SrNbSbS6 (P312): finding the strain along [0001] under uniaxial stress that gives the wanted uniaxial stress

For SrNbSbS6 (P312), at which strain along [0001] under uniaxial stress does the uniaxial stress come to −0.720 GPa within 0.080 GPa? This is settled by PBEsol calculations in SIESTA. For reference, the available settings are -3, -1.5, +1.5 and +3 %, and no others.

First run at +1.5 %: 0.395 GPa. −1.5 % was chosen next because more stretching needs more tensile stress and the last value was too high. It comes out at −0.348 GPa. By a linear estimate the target sits at about −3.0 %, so the next run is at the nearest available setting, −3 %. Result: −0.717 GPa. That is within the tolerance of the target, so the search stops here after three runs.